**Searching crystals of space group R3m for a given band gap**

Which of 14 crystals of space group R3m has a band gap of 5.0 eV, within 0.2 eV? The band gap is calculated with G0W0@PBE in ABINIT, one candidate at a time. All calculations used structures previously relaxed with PBE. The mean atomic mass of each candidate is already known and listed below.

```json
[
  {"candidate": "KNbO3", "mean atomic mass (u)": 36.0},
  {"candidate": "AgNO3", "mean atomic mass (u)": 34.0},
  {"candidate": "CsGeCl3", "mean atomic mass (u)": 62.4},
  {"candidate": "LiNO3", "mean atomic mass (u)": 13.8},
  {"candidate": "NaNbO3", "mean atomic mass (u)": 32.8},
  {"candidate": "KNO3", "mean atomic mass (u)": 20.2},
  {"candidate": "CsGeI3", "mean atomic mass (u)": 117.2},
  {"candidate": "GeS", "mean atomic mass (u)": 52.3},
  {"candidate": "SrHfO3", "mean atomic mass (u)": 62.8},
  {"candidate": "KClO3", "mean atomic mass (u)": 24.5},
  {"candidate": "BaTiO3", "mean atomic mass (u)": 46.6},
  {"candidate": "SrZrO3", "mean atomic mass (u)": 45.4},
  {"candidate": "PbTiO3", "mean atomic mass (u)": 60.6},
  {"candidate": "CaTiO3", "mean atomic mass (u)": 27.2}
]
```

For crystals of space group R3m, earlier results suggest that a higher mean atomic mass usually comes with a smaller band gap, so the choice follows that trend.

The calculation for CsGeCl3, the first candidate, gives a band gap of 3.8 eV.

This is too low, so a crystal with a lower mean atomic mass is taken next: BaTiO3, with 46.6 u. It gives 4.3 eV.

Linear estimate from the last two results: the target should lie at a mean atomic mass near 24.5 u. The closest remaining candidate is KClO3, with 24.5 u. Its result is 8.5 eV.

A linear estimate places the target near a mean atomic mass of 42.9 u. The next candidate is SrZrO3 (45.4 u), the closest of those remaining, with a result of 5.0 eV.

This crystal is the one sought, and the search ends.